**Selecting from crystals that contain selenium by minimum direct gap**

Of 13 crystals that contain selenium, the aim was to identify one with a minimum direct gap of 0.230 eV, to within 0.040 eV. The minimum direct gap was obtained with PBE+D3 in ABINIT, candidate by candidate. The crystal structures had been relaxed with PBE+D3(BJ) before these calculations were made.

The table below gives the mean atomic mass of every candidate, which was known beforehand.

| candidate | mean atomic mass (u) |
|---|---|
| InSe (R3m) | 96.9 |
| As2Te2Se (R-3m) | 96.8 |
| Ga3InSe2S2 (P3m1) | 68.3 |
| InSe (P-6m2) | 96.9 |
| Ga4TeSe2S (P3m1) | 74.6 |
| Al2TeSe (R3m) | 65.1 |
| Ga2TeSe (R3m) | 86.5 |
| SnSeS (P3m1) | 76.6 |
| As2Te2Se (R3m) | 96.8 |
| Sn2Se3S (P3m1) | 84.4 |
| GaSe (P6_3/mmc) | 74.3 |
| In4TeSe2S (P3m1) | 97.1 |
| GaInSeS (P-3m1) | 73.9 |

Earlier results for crystals that contain selenium showed that those with a higher mean atomic mass mostly had a smaller minimum direct gap, and this guided the choice of candidates.

Starting with SnSeS, the minimum direct gap was found to be 1.166 eV. The value exceeded the target, and InSe (R3m), whose mean atomic mass of 96.9 u was higher, was calculated next. It gave 0.316 eV. This was too high, so a crystal with a higher mean atomic mass was tried next: In4TeSe2S, with a mean atomic mass of 97.1 u. It gave 0.256 eV. With this result the crystal being looked for had been found, after three runs.